### Searching crystals that contain oxygen for a wanted density

Here is how I searched 16 crystals that contain oxygen for a density of 6.70 g/cm³, within 0.20 g/cm³. The runs used r2SCAN in VASP, one candidate at a time. For guidance I used the mean atomic mass, which is known for all of them:

```
candidate            mean atomic mass (u)
Mg4Zn3O7 (R-3m)                     28.95
MnO2 (P4_2nm)                       28.98
KLaTi2O6 (Fm-3m)                    36.97
TiO2 (P6_3/mmc)                     26.62
Ba2LaTlCu2O7 (Pmm2)                 65.93
MgSiO3 (R-3c)                       20.08
HfTiSn2O6 (Fm-3m)                   55.98
MgZn2CdSi2O8 (C2/m)                 32.26
Zn2SiO4 (Cmmm)                      31.83
ZnSiO3 (R3c)                        28.29
Ba2LuRuO6 (Fm-3m)                   64.67
NaRhO2 (R-3m)                       39.47
ScH3C3O6 (R3m)                      13.85
BaLaTiFeO6 (F-43m)                  47.59
Sr2TiGeO6 (Fm-3m)                   39.17
Ba2YCu3O8 (P4/mmm)                  48.73
```

For crystals that contain oxygen, earlier results show a clear trend. A higher mean atomic mass usually means a higher density. So I picked candidates with that in mind.

First up was Mg4Zn3O7. The result was 5.07 g/cm³.

That falls short. A crystal with a higher mean atomic mass should help, so I ran BaLaTiFeO6, whose mean atomic mass is 47.59 u. It gave 6.35 g/cm³.

From the last two results, a linear estimate suggests a mean atomic mass of about 52.69 u. So I ran HfTiSn2O6, whose mean atomic mass of 55.98 u is closest. That gave 7.21 g/cm³.

A straight line through the two latest results hits the target at a mean atomic mass of about 51.00 u. The best match left is Ba2YCu3O8, at 48.73 u, and it gave 6.57 g/cm³.

This one fits, so I stopped here.